**Searching crystals of space group P-6m2 for a target volume per atom**

Which of 12 crystals of space group P-6m2 has a volume per atom of 29.12 Å³, within 0.70 Å³? We calculate the volume per atom for one candidate at a time, with PBE in VASP.

The table gives the known mean atomic mass of each candidate.

| candidate | mean atomic mass (u) |
|---|---|
| Nb5N | 79.8 |
| YPtS2 | 87.0 |
| SmTa3Cl2 | 127.4 |
| Ti2OsB2 | 61.5 |
| Hf4Al3Cl | 103.8 |
| ScAsS | 50.6 |
| Ti5Si | 44.6 |
| In3B2As | 73.5 |
| Mg2B3 | 16.2 |
| Sc2AlN2 | 29.0 |
| Ti2C | 35.9 |
| Ti2TeS | 63.8 |

Earlier results for crystals of space group P-6m2 show that those with a higher mean atomic mass mostly have a larger volume per atom. We use this to guide the choice.

The first candidate is ScAsS. Its volume per atom comes out as 18.84 Å³. The value falls short. We choose Hf4Al3Cl, whose mean atomic mass of 103.8 u is higher. The calculation yields 29.21 Å³. This is within the tolerance of the target, and the search stops after two runs.